# Screening crystals that contain calcium for a target Fermi velocity

Which of 10 crystals that contain calcium has a Fermi velocity of 5.37 ×10⁵ m/s, within 0.20 ×10⁵ m/s? I calculate the Fermi velocity candidate by candidate with PBE+D3 in CP2K 2026.2.

I use the known mean atomic mass of each candidate, given in this table:

| candidate | mean atomic mass (u) |
|---|---|
| CaCd (CsCl type) | 76 |
| CaGa2 (P6/mmm) | 60 |
| Ca2N (R-3m) | 31 |
| CaHg (CsCl type) | 120 |
| CaSi (Cmcm) | 34 |
| Ca2As (antifluorite) | 52 |
| CaN2 (I4/mmm) | 23 |
| CaSiGe (R3m) | 47 |
| Ca2O (R-3m) | 32 |
| Ca2P (R-3m) | 37 |

Among crystals that contain calcium, a higher mean atomic mass has mostly gone with a higher Fermi velocity in earlier results. I let this guide my choice.

I begin with CaSiGe and obtain a Fermi velocity of 4.28 ×10⁵ m/s.

The value is below the target. I move to CaCd, whose mean atomic mass is higher (76 u), and obtain 7.15 ×10⁵ m/s.

I estimate with a straight line through the last two results that the target lies at a mean atomic mass of about 58 u. The nearest remaining candidate, CaGa2 (60 u), gives 6.92 ×10⁵ m/s.

The last value is too high. I continue with Ca2As, whose mean atomic mass of 52 u is lower, and get 5.26 ×10⁵ m/s.

This is the crystal sought. The search is complete.